The thickness of a film with (11-20) faces at which the mean nearest-neighbour distance of La3ScGe3 (P-6m2) equals 2.882 Å within 0.002 Å is sought. Calculations are carried out with r2SCAN in the unnamed code. Calculations can be performed only at 4.7, 7, 9.4 and 11.7 Å.

At 7 Å, a value of 2.844 Å is obtained in the first run.

The value obtained so far lies below the target. To determine the direction in which to proceed, a run at 11.7 Å is added, and 2.881 Å is obtained.

With this result inside the tolerance, the search is complete after two runs.